We look for the biaxial strain in the (001) plane at which the mean nearest-neighbour distance of ZrHf3Si4 (Pm) reaches 2.58 Å, within 0.01 Å, and answer this with PBE calculations in VASP. At present the workflow accepts just the settings -2.4, -1.2, 0, +1.2 and +2.4 %.

The first result is 2.60 Å, at 0 %. The result so far is too high. Since stretching a crystal usually moves its atoms apart, the search moves to -2.4 %, which gives 2.55 Å. Drawing a straight line through the last two results, we expect the target at about -1.0 %. The closest setting we can use is -1.2 %, which gives 2.57 Å. This falls within the tolerance, which completes the search in three runs.